**Matching a wanted minimum direct gap within a set of crystals that contain indium**

Among 12 crystals that contain indium, one with a minimum direct gap of 0.28 eV, within 0.07 eV, is sought. Calculations with r2SCAN in the unnamed plane-wave code are run one candidate at a time.

Earlier calculations give the volume per atom of each candidate. The table lists these values.

```
candidate  structure  volume per atom (Å³)
AlInSbAs        P3m1                28.887
ScAlIn2O6       C2/m                11.028
GaIn5N6         P3m1                14.892
InP         P4_2/mnm                27.146
InGaZnO4         R3m                11.645
In2O3           R-3c                12.752
AlIn2As3        Imm2                26.425
AlIn6Sb7          R3                34.252
In6SbAsP4       C222                27.636
GaIn5P6         P3m1                24.845
AlGa4InN6       Cmmm                 9.826
In6BSb7           R3                32.041
```

Among crystals that contain indium, a larger volume per atom mostly goes with a smaller minimum direct gap. This follows from earlier results and guides the search.

1. For In6BSb7, the first candidate, the calculated minimum direct gap is 0.16 eV.
2. The value falls short of the target. AlInSbAs, whose volume per atom is smaller at 28.887 Å³, is calculated next. It gives 0.35 eV.

This is the crystal we were looking for. No more candidates are needed.